Which of 11 films with (10-11) faces has a density of states near the Fermi level of 0.38 states/eV per atom, to within 0.05 states/eV per atom? We calculate the density of states near the Fermi level with PBEsol in the unnamed plane-wave code, one candidate at a time. We already have the mean nearest-neighbour distance for each candidate from previous calculations:

\begin{tabular}{lrrr}
\hline
candidate & crystal structure & film & mean nearest-neighbour distance (Å) \\
\hline
Ag4Au2Pd21(10-11) & – & 11 Å, Au at the surface & 2.6942 \\
TiFeO3(10-11) & R-3 & 8.3 Å & 1.8577 \\
TiVB4(10-11) & – & 8 Å, Ti at the surface & 1.8788 \\
Ti9S2O7(10-11) & – & 7 Å, S at the surface & 2.0116 \\
Zr2HfB6(10-11) & – & 13 Å, Hf at the surface & 2.0224 \\
Ti(10-11) & P6/mmm & 15.9 Å & 2.6417 \\
Ag2Pd7(10-11) & – & 11 Å, Ag at the surface & 2.6916 \\
Ti2Al3B10(10-11) & – & 10 Å, Ti at the surface & 1.8988 \\
Mn2ZnO6(10-11) & P-31m & 11.9 Å & 1.7927 \\
Th2AlCu3(10-11) & – & 10 Å, Al at the surface & 2.6420 \\
Ba2Sr6Eu(10-11) & – & 10 Å, Eu at the surface & 3.9742 \\
\hline
\end{tabular}

Earlier results for films with (10-11) faces show that those with a larger mean nearest-neighbour distance mostly have a higher density of states near the Fermi level. This guides the choice of the next candidate.

We calculate Ag2Pd7(10-11) first and obtain 1.51 states/eV per atom.

The result lies above the target. We therefore move to TiFeO3(10-11), with a smaller mean nearest-neighbour distance of 1.8577 Å, and obtain 0.31 states/eV per atom.

The linear estimate from the last two results places the target near a mean nearest-neighbour distance of 1.9063 Å. The closest remaining candidate is Ti2Al3B10(10-11), at 1.8988 Å, which yields 0.41 states/eV per atom.

That matches 0.38 states/eV per atom within the tolerance, so this crystal is the one sought, found after three runs.